# The net spin moment per atom of CsVF4 (P-62m) as a function of share of V replaced by Cr

The question considered here is the share of V replaced by Cr at which CsVF4 (P-62m) attains a net spin moment per atom of 0.44 μB, with a tolerance of 0.01 μB. Calculations with PBEsol, carried out in VASP, are used to answer it. Calculations are available only at 0, 33.3, 66.7 and 100 %.

At 100 %, the starting point, the calculation gives 0.50 μB. A value that is too high at the very edge of the range leaves only one direction open. Accordingly, 33.3 % is tried next, with a result of 0.39 μB.

On a linear estimate from the last two points, the target would be met at about 64 %. A run at 66.7 %, the nearest setting available, gives 0.44 μB. The value is thus close enough to the target of 0.44 μB, and the search concludes.

A complete list of the runs, in the order in which they were made, is given in the table below.

| share replaced (%) | net moment per atom (μB) |
|---|---|
| 100 | 0.50 |
| 33.3 | 0.39 |
| 66.7 | 0.44 |